### Adjusting strain along [100] under uniaxial stress to reach a target mean nearest-neighbour distance in SnO2 (rutile)

We want the strain along [100] under uniaxial stress at which SnO2 (rutile) has a mean nearest-neighbour distance of 2.033 Å, with a tolerance of 0.001 Å. Each run is a rigid-ion Morse calculation in LAMMPS. Runs can be done at -1.5, -0.75, 0, +0.75 and +1.5 %, and at no other setting.

Starting at 0 %, the calculation gives 2.039 Å.
At this point the result is too high. It is known that stretching a crystal usually moves its atoms apart. Applying this, the next setting is -1.5 %, and the run gives 2.033 Å.
The value is close enough to the target of 2.033 Å, so no further run is needed.